One at a time, candidates from 15 crystals of three elements are calculated with PBEsol in GPAW, until one shows a density of 5.11 g/cm³ within 0.20 g/cm³.

Below, each candidate is listed with its mean atomic mass, which is known beforehand.

| candidate | structure | mean atomic mass (u) |
|---|---|---|
| KYO2 | R-3m | 40.0 |
| GeSnS2 | P4/mmm | 63.9 |
| Y4Bi3As | Pm-3m | 132.2 |
| CdCuGe | Ima2 | 82.9 |
| CoNiH2 | P4/mmm | 29.9 |
| ZnCuS2 | P3m1 | 48.3 |
| Al3AsP2 | Cm | 36.3 |
| Ti4CN | I-4m2 | 36.2 |
| Al3GaS6 | R3 | 34.3 |
| HfSnTe4 | I-4 | 134.6 |
| Hf2Al3Au3 | Amm2 | 128.6 |
| Ti2Se2O | P-6m2 | 53.9 |
| Cu6SeS5 | Cm | 51.7 |
| Ba3AsN | Pm-3m | 100.2 |
| CrAgO2 | C2/m | 48.0 |

Among crystals of three elements, a higher mean atomic mass has mostly gone with a higher density in earlier results, and the search uses this as a guide.

1. The search starts with Y4Bi3As, whose density comes out as 7.65 g/cm³.
2. To bring the value down, a crystal with a lower mean atomic mass is chosen: Ba3AsN, at 100.2 u. It gives 5.34 g/cm³.
3. Too high, so CdCuGe is tried next, with a lower mean atomic mass of 82.9 u. Its result is 8.34 g/cm³.
4. The result for CdCuGe moved away from the target, against the rule of thumb, so the mean atomic mass is not all that counts. The search continues. Since the value is too high, the search turns to a lower mean atomic mass, choosing Al3GaS6 (34.3 u). It gives 3.28 g/cm³.
5. A straight line through the last two results puts the target at a mean atomic mass of about 51.9 u. Among the crystals left, Cu6SeS5 comes nearest, at 51.7 u, and gives 5.11 g/cm³.

This crystal is the one that was looked for, so the search ends after five runs.